Using PET-OMat-S+D3(BJ) in UPET 0.3.1, we search for the share of N replaced by S at which the lattice parameter c of SiGeN2O (P2_1) lies within 0.02 Å of 5.45 Å. We are restricted to the settings 0, 8.33, 12.5 and 25 %, and no other runs can be performed.

A first calculation at 0 % yields 5.38 Å.

The first run sat at the very edge of the available settings, and its value came out too low. That leaves only one direction in which to move, so the next run uses 8.33 %. The result is 5.45 Å.

Since this is close enough to the target of 5.45 Å, no further runs are needed.